The question addressed here was at which biaxial strain in the plane normal to [111] the pressure of NaCl (rock salt) would equal −0.48 GPa to within 0.04 GPa. It was answered with PBEsol calculations in the unnamed code. The grid of settings comprised -2.5, -2.08, -1.67, -0.83, -0.42, +0.42, +0.83, +1.25, +1.67, +2.08 and +2.5 % only.

The search began at +1.25 %, where the value was −0.35 GPa. Because stretching a crystal lowers the pressure in it, and the result up to that point was too high, +2.5 % was chosen next. It gave −0.68 GPa. A straight line through the last two runs reached the target at about +1.74 %. The nearest available setting was +1.67 %, which gave −0.46 GPa. This was within the tolerance, and the search ended.